# The band gap of crystals that contain indium and the search for a target value

Which of 13 crystals that contain indium has a band gap of 2.4 eV, within 0.1 eV? To find out, the band gap is calculated with LDA in ABINIT for one candidate at a time. The crystal structures used here had been relaxed beforehand with PBEsol.

As a guide, the following table lists the known mean atomic mass of each candidate.

| candidate | structure | mean atomic mass (u) |
|---|---|---|
| TaNbIn2O8 | P2 | 53 |
| ScAl2InN4 | P3m1 | 34 |
| In4Sb3P | P-4m2 | 107 |
| GaInBSb3 | P3m1 | 93 |
| NbInO4 | P2/c | 45 |
| InAlN2 | Pmn2_1 | 42 |
| In2SbP | R3m | 96 |
| Al2GaInO6 | R3 | 33 |
| AlIn3P4 | P-43m | 62 |
| Sc3InB | Pm-3m | 52 |
| In2Si2O7 | C2/m | 36 |
| In6PN5 | Cm | 66 |
| ScIn3N4 | Pm-3m | 56 |

To guide the choice, we rely on earlier results for crystals that contain indium: in these, a higher mean atomic mass is mostly found together with a smaller band gap. Our first calculation is for GaInBSb3, and the result is 0.0 eV. Too low. Following the rule of thumb, we move to a lower mean atomic mass and calculate Sc3InB (52 u), which gives 0.0 eV. The result lies below the target, and we therefore turn to a crystal with a lower mean atomic mass: Al2GaInO6, whose mean atomic mass is 33 u. It gives 3.1 eV. From a straight line through the two latest results, the target should be near a mean atomic mass of 37 u. The nearest candidate left is In2Si2O7, at 36 u, with a result of 2.8 eV. To bring the value down, the next candidate is InAlN2, with a higher mean atomic mass, namely 42 u. Its result is 1.1 eV. Here the search stops with no hit. The rule behind the search, applied to the results gathered so far, calls for a mean atomic mass between 36 u and 42 u. No candidate left untried lies between these bounds. The best result obtained is still that of In2Si2O7, which gave 2.8 eV.